**Searching crystals that contain molybdenum for a given volume per atom**

The search covers 16 crystals that contain molybdenum and seeks a volume per atom of 17.11 Å³, within 0.40 Å³. Each step is one PBEsol calculation in the unnamed plane-wave code. The mean atomic mass of each candidate is already known:

| candidate | structure | mean atomic mass (u) |
|---|---|---|
| Mo2AsN | P-6m2 | 70 |
| TaNb4Mo5 | P4/mmm | 103 |
| CrWMoTeSe12 | P4 | 88 |
| TiTaMo4 | Cmmm | 102 |
| TiAlMoC | P-3m1 | 46 |
| Hf2TiMoN2 | Amm2 | 88 |
| Al2RuMo5 | P-4m2 | 79 |
| W2Mo3N5 | P-6m2 | 73 |
| LaVMo2 | P2/m | 95 |
| NbMoAs4 | P2/m | 81 |
| Mo5SiB2 | I4/mcm | 66 |
| Zr3WMo2N6 | P3m1 | 61 |
| TiVMo2N4 | P3m1 | 43 |
| Zr2Mo2CN | I-4m2 | 67 |
| CrWMoN3 | R32 | 62 |
| CoMo7 | Cmmm | 91 |

Guide: among crystals that contain molybdenum, earlier results link a higher mean atomic mass with a larger volume per atom in most cases.

The first candidate is Mo2AsN. Its volume per atom comes out as 12.61 Å³. Too low, so next a crystal with a higher mean atomic mass: CrWMoTeSe12, at 88 u. It gives 29.63 Å³. The last two results give a linear estimate of about 75 u for the mean atomic mass. Among the rest, W2Mo3N5 (73 u) is nearest. It gives 9.97 Å³. A straight line through the last two results puts the target at a mean atomic mass of about 78 u. Of those left, Al2RuMo5 (79 u) is nearest and gives 14.69 Å³. By a straight line through the last two points, the target lies near a mean atomic mass of 82 u. NbMoAs4, with 81 u, comes closest and gives 17.13 Å³. That is the crystal we were looking for, found after five runs.